## Search for a prescribed minimum direct gap among crystals of space group Cm

PBE calculations in CP2K 2026.2, one candidate at a time, are used to find which of 10 crystals of space group Cm reaches a minimum direct gap of 1.552 eV within 0.080 eV. The mean nearest-neighbour distance of each candidate is known from earlier calculations, as listed below.

```
candidate,mean nearest-neighbour distance (Å)
ScInO3,2.0775
Y2VInO7,1.9310
Al3GaIn2N6,1.9615
Ge3TeSeS,2.6237
Zn3CdO4,2.0268
Zn2Pb3Se2S3,2.5167
AlBi3O6,2.1044
TaNbN2,2.2140
MgCd2Te2Se,2.7234
Al5GaSbP5,2.4065
```

Among crystals of space group Cm, a larger mean nearest-neighbour distance has mostly gone with a smaller minimum direct gap in earlier results, and this guides the search. We start with Ge3TeSeS, whose minimum direct gap comes out as 0.578 eV. This is too low, so a crystal with a smaller mean nearest-neighbour distance follows: TaNbN2 (2.2140 Å), giving 0.728 eV. Too low. A smaller mean nearest-neighbour distance is needed, so Y2VInO7 (mean nearest-neighbour distance 1.9310 Å) is calculated, giving 3.060 eV. Joining the last two results by a straight line gives a mean nearest-neighbour distance of about 2.1140 Å for the target. AlBi3O6, with 2.1044 Å, is nearest and gives 1.568 eV. This crystal meets the target of 1.552 eV, ending the search after four runs.